## Which of the oxygen-doped crystals has the wanted substitution energy

Target: a substitution energy of -0.7 eV, within 0.1 eV. Candidates: 15 oxygen-doped crystals. Each is calculated in turn with r2SCAN in VASP.

Known values of the change in volume per atom, from earlier calculations:

```
candidate,crystal structure,defect,change in volume (%)
CrMo3CN3,P3m1,"O-doped, cell of 32 atoms",0.135
TiN,rock salt,"O-doped, cell of 32 atoms",0.353
Zr2NbCN2,Imm2,"O-doped, cell of 30 atoms",0.198
Ti8C5,R-3m,"O-doped, cell of 26 atoms",-0.623
TaWN2,P-6m2,"O-doped, cell of 36 atoms",0.811
HfB2,P6/mmm,"O-doped, cell of 24 atoms",1.948
TaNb3P4,C2,"O-doped, cell of 32 atoms",-1.761
ScTaN2,P6_3/mmc,"O-doped, cell of 32 atoms",0.140
Zr2HfTiN2,Amm2,"O-doped, cell of 24 atoms",-0.028
MoB2,P6/mmm,"O-doped, cell of 24 atoms",2.042
Ti8N5,P-4m2,"O-doped, cell of 26 atoms",-0.117
Ti8CN3,P-4m2,"O-doped, cell of 24 atoms",-0.146
AlGa5As2N4,P3m1,"O-doped, cell of 36 atoms",1.060
Ta4W2CN5,Pm,"O-doped, cell of 24 atoms",0.392
ZrTiCN,R3m,"O-doped, cell of 28 atoms",0.181
```

Earlier results for oxygen-doped crystals show that those with a larger change in volume per atom mostly have a higher substitution energy. This guides the choice of candidate.

Starting with O-doped Ti8CN3 gives -1.6 eV. The last result is too low. A larger change in volume per atom points to O-doped Ta4W2CN5 (0.392 %), which gives -0.7 eV. This crystal meets the target of -0.7 eV, and the search ends after two runs.